For MgSiO3 (Cmcm), the aim is a density of 4.134 g/cm³, within 0.005 g/cm³, and the strain along [010] under uniaxial stress needed for it is sought through calculations with r2SCAN in the unnamed plane-wave code. Runs could be performed at -1, 0, +1 and +2 % and at no other settings.

Starting at 0 %, the value obtained is 4.104 g/cm³.

The value so far was too low. Since stretching a crystal usually lowers its density, the next run moved to -1 %, which gave 4.135 g/cm³.

Since this is within the tolerance of the target value, the search was complete after two runs.